The aim is to find the biaxial strain in the (11-20) plane at which HfMoN2 (P-3m1) attains a volume per atom of 11.12 Å³ (tolerance 0.02 Å³). Calculations with PBE in VASP 6.6.1 are used to answer this. Results can be obtained at -1.6, -0.8, 0, +0.8 and +1.6 %. Intermediate or additional settings are not available.

The first run, at -1.6 %, gives 10.78 Å³. At this stage the result is too low. It is known that stretching a crystal usually gives it more volume. The search therefore moves to 0 %, where the value is 11.00 Å³. A linear estimate from the last two results places the target near +0.87 %. At +0.8 %, the closest setting available, the value is 11.12 Å³. The target is thereby reached within the tolerance, which ends the search after a total of three runs.

The runs described above are collected in the table that follows, ordered as they were performed.

```
strain (%)  volume per atom (Å³)
-1.6                       10.78
0                          11.00
0.8                        11.12
```